Identification of a crystal with a specified substitution energy among gold-doped crystals

The substitution energy of 14 gold-doped crystals is computed candidate by candidate at the r2SCAN+rVV10 level in the unnamed code until a value of 13.12 eV within 0.30 eV is obtained. For each candidate, the distance to the site's neighbours obtained in earlier calculations is summarised in the table below.

```
candidate  crystal structure                      defect  mean distance to neighbours (Å)
Ge3N4                 P6_3/m  Au-doped, cell of 42 atoms                             2.08
CuSn               NiAs type  Au-doped, cell of 32 atoms                             2.74
Y3Pd4                    R-3  Au-doped, cell of 28 atoms                             2.97
FeNi3             Cu3Au type  Au-doped, cell of 32 atoms                             2.56
WO3                   P4/ncc  Au-doped, cell of 32 atoms                             1.95
Fe                       fcc  Au-doped, cell of 27 atoms                             2.62
Sb2S3                   Pnma  Au-doped, cell of 40 atoms                             2.51
AlPt3                 I4/mcm  Au-doped, cell of 32 atoms                             2.78
Al4CoNi3              P4/mmm  Au-doped, cell of 64 atoms                             2.58
Ge2Sb2Te5              P-3m1  Au-doped, cell of 36 atoms                             2.66
Pt2Si3              P6_3/mmc  Au-doped, cell of 40 atoms                             2.60
PbTe               rock salt  Au-doped, cell of 32 atoms                             3.06
ThOs2Si2              I4/mmm  Au-doped, cell of 25 atoms                             2.53
InPd3                 I4/mmm  Au-doped, cell of 32 atoms                             2.84
```

The choice of candidates is guided by earlier results for gold-doped crystals, in which those with a larger distance to the site's neighbours mostly show a lower substitution energy.

Au-doped Ge2Sb2Te5 is calculated first and gives 0.25 eV. Since this result is too low, a crystal with a smaller distance to the site's neighbours is selected next: Au-doped WO3, with 1.95 Å, which gives 12.99 eV. The target of 13.12 eV is thus met by this crystal, and no further candidates were examined.